# Looking through films that contain scandium for a set value of electron affinity

This search goes through 11 films that contain scandium one at a time, calculating the electron affinity with PBEsol in GPAW, until one reaches 2.425 eV within 0.100 eV. From earlier work, the band gap of each candidate is as follows.

| candidate | crystal structure | film | band gap (eV) |
|---|---|---|---|
| LiScS2(11-20) | P-6m2 | 8.7 Å | 1.51 |
| Sc2GeTe2Se2(100) | Imm2 | 5.6 Å | 0.53 |
| ScAl2InN4(11-20) | P3m1 | 6.6 Å | 1.63 |
| NaScO2(11-20) | R-3m | 9.4 Å | 3.15 |
| ScAl2B3N6(11-20) | – | 9 Å, Sc at the surface | 2.11 |
| ScCuS2(11-20) | P3m1 | 9.3 Å | 1.01 |
| ScAlP2(11-20) | P3m1 | 6.0 Å | 1.07 |
| CuScO2(11-20) | P6_3/mmc | 4.8 Å | 2.03 |
| YSc2N3(010) | Immm | 4.6 Å | 0.43 |
| ScInSe3(11-20) | P6_3/mmc | 4.3 Å | 1.50 |
| ScAlIn2As4(11-20) | P3m1 | 10.6 Å | 1.14 |

The choice is steered by earlier results for films that contain scandium, in which band gap and electron affinity mostly move in opposite directions, a larger band gap going with a smaller electron affinity.

1. First up is ScAlIn2As4(11-20), which gives 3.911 eV.
2. Since that is too high, ScAl2B3N6(11-20) is run next for its larger band gap (2.11 eV). It gives 1.296 eV.
3. A straight line through the last two results puts the target at a band gap of about 1.69 eV. Of those left, ScAl2InN4(11-20) (1.63 eV) is nearest, and it gives 3.322 eV.
4. On a straight line through the last two results, the target would lie at a band gap of roughly 1.84 eV. Among the remaining candidates CuScO2(11-20) comes closest, with 2.03 eV. It gives 2.171 eV.

Left the search there after four runs. On present results and the search rule, the wanted band gap lies between 1.63 eV and 2.03 eV, but no candidate left untried comes within those bounds. The nearest miss was CuScO2(11-20) at 2.171 eV.